Goal: among 8 crystals of space group R-3m, find one with a basal-plane thermal expansion coefficient at 300 K of 14 ×10⁻⁶/K (tolerance 1 ×10⁻⁶/K). Each candidate is calculated separately in VASP at the r2SCAN level.

From previous calculations, the bulk modulus of each candidate is listed below.

| candidate | bulk modulus (GPa) |
|---|---|
| GaSb | 51 |
| ScInTe2 | 34 |
| CoPdO2 | 231 |
| Rh | 282 |
| Ir | 376 |
| CoPtO2 | 265 |
| CaHgO2 | 76 |
| MgHgO2 | 109 |

For crystals of space group R-3m, earlier results link a higher bulk modulus with a smaller basal-plane thermal expansion coefficient at 300 K in most cases. Candidates are picked with this in mind.

First candidate: CoPtO2, with a basal-plane thermal expansion coefficient at 300 K of 6 ×10⁻⁶/K. To bring the value up, ScInTe2 is chosen (bulk modulus 34 GPa, lower). Result: 14 ×10⁻⁶/K. That matches. Search done after two runs.